Searching crystals that contain zirconium for a given effective electron mass

We seek, among 11 crystals that contain zirconium, one with an effective electron mass of 0.805 mₑ (tolerance 0.010 mₑ). Candidates are calculated one by one with r2SCAN+rVV10 in VASP.

The candidates and their minimum direct gaps, as found in earlier calculations, are given in the table.

```
candidate           minimum direct gap (eV)
ZrSnSe3S (P3m1)                       1.275
ZrO2 (fluorite)                       4.263
ZrS2 (P6_3mc)                         1.834
ZrTiPb2O6 (Fm-3m)                     2.896
ZrTiI2N2 (Pmm2)                       0.774
ZrNCl (R-3m)                          2.447
SrCaZr2O6 (P4/mmm)                    4.205
Zr3HfSe8 (P-4m2)                      0.677
ZrSn2Se3S3 (Cm)                       0.995
ZrHfSeS3 (P3m1)                       1.565
ZrHfS4 (P3m1)                         1.880
```

Earlier results suggest that, for crystals that contain zirconium, a larger minimum direct gap usually comes with a larger effective electron mass, so we choose accordingly. First, ZrHfS4: 0.715 mₑ. Too low. We therefore take ZrNCl, whose minimum direct gap is larger (2.447 eV), and obtain 0.807 mₑ. That matches the target within the tolerance, and the search is complete after two runs.